For Ta5N6 (P6_3/mcm), we look for the biaxial strain in the (0001) plane that gives a density of 14.05 g/cm³ (within 0.04 g/cm³). Calculations with PBEsol in VASP will tell us. We can only run the calculation at a fixed set of settings. These are -2, -1, 0, +1 and +2 %.

We start at 0 %. The result is 13.70 g/cm³. So far the value is too low. Since stretching a crystal usually lowers its density, the search moves to -2 %. That run gives 14.07 g/cm³. This is close enough to the target of 14.05 g/cm³. We stop here. Between the runs, interpolation places exactly 14.05 g/cm³ near -1.89 %.